A band gap of 2.993 eV, within 0.200 eV, is sought among 11 crystals that contain germanium. The band gap of each candidate is obtained separately from an HSE06@PBE calculation in GPAW. The crystal structures used here had been relaxed beforehand with PBEsol. The mean atomic mass of every candidate is already known and is listed below.

```
candidate    structure  mean atomic mass (u)
NaGeNO          Pca2_1                 31.41
Hf2GeSnO8        I-4m2                 56.36
GeS                R3m                 52.34
Mg2Ge3Sn3O8         Pm                 46.91
ZrHf2Ge3N8          P1                 55.58
MgGeO3            Pnma                 28.99
HfSi2Ge3N8          Pm                 40.33
SiGe3C4          P-43m                 36.75
ZrGe2SnO6         I4mm                 45.12
LiGeBO4            I-4                 22.05
Cs2GePbI6        Fm-3m                130.71
```

Among crystals that contain germanium, a higher mean atomic mass has generally gone together with a smaller band gap in earlier results, which helps to decide which candidate to try.

The crystal Mg2Ge3Sn3O8 comes first, and its band gap turns out to be 1.382 eV.

Since the result lies below the target, the next candidate should have a lower mean atomic mass. The crystal LiGeBO4, with 22.05 u, gives 6.672 eV.

A straight line through the last two results puts the target at a mean atomic mass of about 39.34 u. Of the candidates left, HfSi2Ge3N8 comes nearest, at 40.33 u, and gives 3.762 eV.

The last two results, taken on a straight line, point to a mean atomic mass of about 45.16 u, so ZrGe2SnO6 is chosen, whose mean atomic mass of 45.12 u is closest among those left. It gives 2.992 eV.

The result lies within the allowed deviation from the target, and this crystal ends the search.